The goal is to find the strain along [001] under uniaxial stress that gives AlGa2SbAs2 (Cm) a band gap of 0.394 eV, within 0.005 eV. Calculations with PBEsol in GPAW 26.7.0 are used for this. Before these calculations, all structures were relaxed with PBE. The calculations can only be done at -2.25, -1.5, -0.75 and 0 %.

The first calculation is at 0 %. The result is 0.323 eV. The first result, taken at the outermost setting, was under the target. The search can only move one way from there, so -0.75 % followed, giving 0.360 eV. A straight line through the last two runs reaches the target at about -1.44 %. The nearest available setting is -1.5 %. It gives 0.396 eV. This value is close enough to 0.394 eV. No further runs are needed.